Which of these 13 elemental crystals has a Drude plasma energy of 9.207 eV? We accept anything within 0.100 eV and check candidates one by one with PBEsol calculations in FLEUR MaX-R8.1.

The table below lists the Fermi velocity for each candidate, taken from earlier calculations.

```
candidate	structure	mean Fermi velocity (×10⁵ m/s)
V	bcc	4.094
Mo	bcc	8.045
Ag	fcc	14.190
Ba	bcc	3.754
Na	bcc	10.672
In	I4/mmm	15.165
Ta	bcc	6.141
Os	hcp	7.993
Co	bcc	3.238
Co	fcc	3.776
Cr	bcc	5.404
La	fcc	4.599
Re	hcp	5.562
```

To choose the next candidate, we lean on earlier results for elemental crystals, which show that those with a higher Fermi velocity mostly have a higher Drude plasma energy.

Starting with Na, the Drude plasma energy is 6.021 eV.

As the result falls short of the target, In, with a higher Fermi velocity of 15.165 ×10⁵ m/s, is calculated next and gives 10.728 eV.

Linearly, the last two results point to a Fermi velocity near 13.713 ×10⁵ m/s. The closest candidate still open is Ag at 14.190 ×10⁵ m/s, which gives 9.207 eV.

This is the crystal we were looking for, so the search ends here.